The aim is to find which of 13 crystals that contain scandium has a band gap of 1.37 eV to within 0.20 eV. Candidates are taken one at a time and calculated with PBE in GPAW. The crystal structures had been relaxed with PBEsol before these calculations. We start from the known mean atomic mass of each candidate, listed here.

| candidate | structure | mean atomic mass (u) |
|---|---|---|
| Sc2GaN3 | P6_3/mmc | 34 |
| YScN2 | P3m1 | 40 |
| Sc2Ni2SnSe | R3m | 67 |
| Sc2In2GeSnSe8 | C222 | 82 |
| ScBN2 | P3m1 | 21 |
| Sc2AlGaO6 | P-6m2 | 28 |
| Sc2TaNbAg4 | Pmm2 | 99 |
| ScAlO3 | R32 | 24 |
| LaYSc2O6 | Pmn2_1 | 41 |
| YScAl2In2N6 | P3m1 | 42 |
| ScBi | rock salt | 127 |
| ScBiO3 | Cc | 60 |
| YSc2In3N6 | C2/m | 51 |

In crystals that contain scandium, as earlier results show, the band gap mostly decreases as the mean atomic mass becomes higher. This served as our guide in the search.

First we calculate YScN2 and obtain 0.00 eV. The result is below the target. We therefore pick ScBN2, whose mean atomic mass is lower at 21 u, and obtain 1.98 eV. The next candidate is chosen with a straight line through the last two results, which meets the target at a mean atomic mass of about 27 u. This is closest to Sc2AlGaO6 (28 u), which gives 3.25 eV. The result for Sc2AlGaO6 moved away from the target, against the rule of thumb, so the mean atomic mass is not all that counts. We continue the search. Since the value is too high, the next choice is Sc2GaN3, with a higher mean atomic mass of 34 u. Its result is 1.50 eV. That matches the target of 1.37 eV, and the search stops after four runs.